Calculations with GFN1-xTB in tblite were used to find the strain along [0001] under uniaxial stress at which the uniaxial stress of Ti4C3 (R3m) came to 5.55 GPa, to within 0.60 GPa. Runs were available for -2, -1, +1 and +2 %, and only for these.

The first run, at +1 %, gave 2.95 GPa. The result up to this point was too low, and more stretching needs more tensile stress. The search accordingly moved to +2 %, where the value was 5.84 GPa. With this the target of 5.55 GPa was met within the tolerance, and the search stopped.